At which strain along [100] under uniaxial stress does Y3AlIn4N8 (C222) have a volume per atom of 13.06 Å³? A deviation of up to 0.02 Å³ is accepted. The search uses PBEsol calculations run in VASP 6.6.1. No runs can be made at settings other than 0, +1.5, +3 and +4.5 %.

At 0 %, the first run gives 12.75 Å³.

The current value is too low. It is known that stretching a crystal usually gives it more volume. The next setting is chosen on that basis. The run uses +1.5 %. It gives 12.85 Å³.

A straight line through the last two runs reaches the target at about +4.7 %. The nearest available setting is +4.5 %. It gives 13.07 Å³.

This matches the target of 13.06 Å³ closely enough. The search ends.